At what biaxial strain in the (10-10) plane does the mean nearest-neighbour distance of ZnHgTeSe (R3m) reach 2.5219 Å, within 0.0010 Å? We answer this with r2SCAN calculations in GPAW. Pick from -3, -2, -1 and 0 %. Those are the only settings we can run.

The first try is at 0 %, and it gives 2.5510 Å.

With the value too high, we look to what we know: stretching a crystal usually moves its atoms apart. This points to -1 %, which gives 2.5409 Å.

The linear estimate from the last two runs is about -2.9 %. The nearest setting is -3 %. There we get 2.5217 Å.

The search ends here, after three runs, since this result meets the target within the tolerance.